Tuning the minimum direct gap of NaLiSn4Cl10 (I422) by pressure

At which pressure does the minimum direct gap of NaLiSn4Cl10 (I422) reach 2.53 eV, within 0.01 eV? This is determined by calculations with WC in GPAW 26.7.0. The calculations used structures previously relaxed with r2SCAN. No settings other than 0, 2, 4 and 6 GPa can be run.

Starting at 0 GPa, a value of 2.78 eV is found. The first run was made at an end of the available range and gave a value that was too high, so only settings on one side remain. 2 GPa was run next and gave 2.70 eV. A straight line through the last two runs reaches the target at about 6.3 GPa. The nearest available setting, 6 GPa, gives 2.52 eV. The result lies within the tolerance of the target, so the search was ended after three runs.